The target is a mean nearest-neighbour distance of 2.4328 Å for TiS (NiAs type), within 0.0008 Å. The corresponding biaxial strain in the (0001) plane is located by a sequence of LDA calculations in the unnamed code. Only the settings 0, +0.75, +1.5 and +2.25 % are accessible to the calculations.

At 0 %, the first calculation yields 2.4282 Å. The current value is too low. It is known that stretching a crystal usually moves its atoms apart. The search therefore moves to +1.5 %, which yields 2.4384 Å. The straight line through the two most recent results meets the target at roughly +0.68 %. At +0.75 %, the nearest setting that can be used, the calculation gives 2.4333 Å. The target, 2.4328 Å, is thus reached within the tolerance after three runs.